# Dependence of the strain normal to the plane of InCuAg2 (P3m1) on biaxial strain in the (0001) plane

The question addressed here is at which biaxial strain in the (0001) plane the strain normal to the plane of InCuAg2 (P3m1) comes to -0.8 % within 0.1 %. Calculations with PET-MAD-S 1.6 in UPET provide the answer. Calculations are available only at the settings -1.5, -0.75, +0.75 and +1.5 %.

The opening run is made at -0.75 % and gives 0.6 %. The value obtained so far is too high. Since a crystal that is stretched in a plane usually gets thinner across it, the next run uses +1.5 %, which gives -1.5 %. By a linear estimate through the last two points, the target lies at about +0.75 %. The next run therefore uses +0.75 % and gives -0.8 %. This satisfies the tolerance, which concludes the search.